### Matching a wanted band gap among crystals that contain indium

Among 13 crystals that contain indium, I looked for a band gap of 1.494 eV to within 0.100 eV, calculating one candidate at a time with B3PW91 in PySCF. The atomic positions and cells had been relaxed with PBEsol before I ran these calculations. The table gives the mean atomic mass of each candidate, which I knew beforehand:

| candidate | mean atomic mass (u) |
|---|---|
| Al2InBi3 (P3m1) | 132.62 |
| AlInAsP (R3m) | 61.92 |
| AlInBi2 (P-4m2) | 139.94 |
| GaInCu2O4 (P-3m1) | 46.95 |
| AlInP2 (P-4m2) | 50.94 |
| InAlSb2 (P-4m2) | 96.33 |
| GaInN2 (P3m1) | 53.14 |
| Al2InP3 (P3m1) | 43.62 |
| InN (wurtzite) | 64.41 |
| GaInSb2 (P3m1) | 107.02 |
| GaInP2 (P3m1) | 61.62 |
| GaIn2P3 (P3m1) | 65.38 |
| In4SbAs3 (P-43m) | 100.73 |

Earlier results for crystals that contain indium show that those with a higher mean atomic mass mostly have a smaller band gap, and I used this to guide my choice.

1. First up is GaInP2, with a band gap of 1.730 eV.
2. Since the value is too high, I chose GaIn2P3, with a mean atomic mass of 65.38 u, which is higher. The result is 1.674 eV.
3. The value is too high, so the next candidate has a higher mean atomic mass: InAlSb2, at 96.33 u, giving 1.559 eV.

This is the crystal I was looking for, and the search ends after three runs.